Using UPET with PET-OMat-S, we calculate the formation energy of one candidate at a time until one of the 10 crystals that contain niobium comes within 0.0200 eV/atom of -0.4333 eV/atom. Earlier calculations provide the mean nearest-neighbour distance for all candidates, listed here.

| candidate | mean nearest-neighbour distance (Å) |
|---|---|
| NbCr2WN2 (P4mm) | 2.0728 |
| TaNb5N6 (R3) | 1.9969 |
| Nb3AlAgMo3 (Pmm2) | 2.5804 |
| NbVSi2 (Cmmm) | 2.4998 |
| NbRu (Cmmm) | 2.6682 |
| TaNbSb2As2 (Cm) | 2.7416 |
| Cs3NbAl2Ge3 (P-62m) | 3.0324 |
| NbAs2 (Pa-3) | 2.5758 |
| Nb5Mo3 (R32) | 2.6634 |
| Nb2C (Fd-3m) | 2.1950 |

We can use what is known about crystals that contain niobium. In earlier results, those with a larger mean nearest-neighbour distance mostly had a higher formation energy, and we choose the next candidate accordingly. We begin with NbAs2, which gives 0.1603 eV/atom. Since we are above the target, we move to a smaller mean nearest-neighbour distance. The candidate is TaNb5N6 (1.9969 Å), and it gives -0.7343 eV/atom. From the last two results, a straight line suggests a mean nearest-neighbour distance of roughly 2.1917 Å. Among the candidates still open, Nb2C is closest with 2.1950 Å. It gives -0.4259 eV/atom. So this crystal fits the target within the tolerance, and we stop here.